HfCo2 (cubic Laves): finding the pressure that gives a chosen change in volume per atom

This section determines the pressure at which HfCo2 (cubic Laves) attains a change in volume per atom of −4.40 %, with a tolerance of 0.20 %. All runs use LDA in VASP 6.6.1. Runs are possible at 3, 6, 9 and 12 GPa and at no other setting.

We begin at 9 GPa. The result is −3.46 %. With the value above the target, a probe at 6 GPa follows. It returns −2.38 %. By a linear estimate, the target lies at about 11.6 GPa. The closest setting we can use is 12 GPa, which gives −4.49 %. The tolerance is satisfied. The search therefore ends.